Calculations with LDA in GPAW 26.7.0 are used, one candidate at a time, to find which of 10 crystals that contain beryllium has a longitudinal speed of sound of 6.620 km/s to within 0.100 km/s.

Already known for all candidates, the mean atomic mass is collected in the table below.

| candidate | structure | mean atomic mass (u) |
|---|---|---|
| BeHgS2 | P-4m2 | 68.43 |
| BeGaAgS3 | P-1 | 47.13 |
| BeCd2Se3 | I-4m2 | 78.46 |
| TaBeSi | P6_3/mmc | 72.68 |
| BeTe | zinc blende | 68.31 |
| BeCd2Te2S | I-4m2 | 86.85 |
| Be2CuAs2 | P-3m1 | 46.28 |
| Be2CdS3 | I-4m2 | 37.77 |
| Be2Ge | antifluorite | 30.22 |
| TiBeSi | P6_3/mmc | 28.32 |

Within crystals that contain beryllium, earlier results show that the longitudinal speed of sound is mostly lower where the mean atomic mass is higher. This tendency guides the selection.

1. Starting with TiBeSi, the calculation gives 8.841 km/s.
2. Next comes BeHgS2, chosen for its higher mean atomic mass of 68.43 u because the last result was too high, and it yields 4.522 km/s.
3. From a straight line through the last two points, a mean atomic mass of about 48.95 u should meet the target. The nearest candidate left is BeGaAgS3, at 47.13 u, giving 4.690 km/s.
4. To bring the value up, the next candidate is Be2Ge, whose mean atomic mass is lower at 30.22 u. The result is 6.631 km/s.

With this result inside the tolerance, the search among crystals ends after four runs.